At which biaxial strain in its plane does the maximum zone-centre phonon frequency without LO shift of ScTeCl (single layer) reach 290 cm⁻¹, within 1 cm⁻¹? Calculations with PET-MAD-S 1.6 in UPET 0.3.1 answer this. For this question the available settings are 0, +1, +2 and +3 %, and the answer must be drawn from among them.

At 0 %, the starting point, the result is 300 cm⁻¹. The first run used a setting at one end of the available range, and its value came out too high. Only the settings on one side of it therefore remain, and the next is +2 %, which gives 290 cm⁻¹. That is within the tolerance, and the search stops here.